At which pressure does Ge3PbTe4 (R3m) reach an extinction coefficient at 589 nm of 3.07, within 0.08? We settle this with HSE06 calculations done in VASP. We can run the calculation at 0, 1, 2 and 3 GPa, but not at settings between these values.

The first run, at 2 GPa, gives 3.53. Too high, and with one run we do not know in which direction to change the setting. The second run, at 0 GPa, gives 2.47. Drawing a straight line through the last two results puts the target at roughly 1.1 GPa. The next run was therefore at 1 GPa, the nearest available setting, and gives 3.09. That result falls inside the tolerance, and the search ends after three runs.